This search varies the strain along [110] under uniaxial stress for GaCuSe2 (I-42d). The target is a volume per atom of 21.55 Å³, give or take 0.01 Å³. The calculations use PBEsol in the unnamed plane-wave code. The runs are limited to -1, -0.5, 0, +0.5 and +1 %.

First run: at -1 %, the value is 21.38 Å³.
The value so far is too low. We know that stretching a crystal usually gives it more volume. This points to 0 % as the next setting. It gives 21.47 Å³.
Drawing a straight line through the last two results gives about +0.89 %. The nearest setting we can use is +1 %. There the value is 21.55 Å³.
The run at +1 % gives 21.55 Å³, which meets the target of 21.55 Å³. The search took three runs.